# Screening crystals that contain magnesium by effective hole mass: a guide for beginners

This search asks which of 15 crystals that contain magnesium reaches an effective hole mass of 0.655 mₑ, with a tolerance of 0.040 mₑ. The calculations use PBEsol in VASP 6.6.1 and treat the candidates one by one.

The band gap of each candidate is already known from earlier calculations, and the table below lists it.

```
candidate,structure,band gap (eV)
Mg2ZnCdTe4,Cm,1.4
Mg3Zn4Cd2Se9,Cm,1.3
SrCaMg2O8,P-1,2.9
MgZnCd2Se4,R3m,0.9
MgBe3Se4,P-43m,2.6
Mg6BiAs3,Cm,0.4
Mg3CdSeS3,Amm2,1.9
MgHgS2,R3m,0.7
KLiMgTe2,I-4m2,2.1
Mg2SiGeAs4,I-4,1.1
Mg5Cd3S8,P-4,2.4
Mg6AsP2Br3,R32,0.7
MgCdS2,I-42d,2.1
KMgScN2,P-4m2,1.5
MgHfAl2O6,Imm2,3.9
```

Earlier work on crystals that contain magnesium shows a trend that helps here, since a larger band gap tends to come with a larger effective hole mass. Following this trend, we can pick the next candidate more sensibly. Our first choice is Mg6BiAs3. Its effective hole mass turns out to be 0.277 mₑ. That falls short of the target, so we move to a larger band gap and calculate Mg3Zn4Cd2Se9 (1.3 eV). The result is 0.268 mₑ. With Mg3Zn4Cd2Se9, the value went the wrong way, so the band gap cannot be the only thing that counts. The search goes on. To bring the value up toward the target, we pick a crystal with a larger band gap, namely KLiMgTe2 with 2.1 eV. It yields 0.656 mₑ. Since this result falls within the tolerance, we have found the crystal that matches 0.655 mₑ, after three runs.